We seek the biaxial strain in the (10-10) plane for which the calculated density of MgZnCd2O4 (P3m1) equals 5.66 g/cm³ within 0.01 g/cm³. All runs use PBEsol in VASP. Calculations are available only at the following settings: -2.4, -1.2, 0, +1.2 and +2.4 %.

A first calculation at 0 % gives 5.61 g/cm³. So far the value is too low. It is known that stretching a crystal usually lowers its density. The search therefore moves to −1.2 %, with the result 5.66 g/cm³. This is within the tolerance, so the search ends.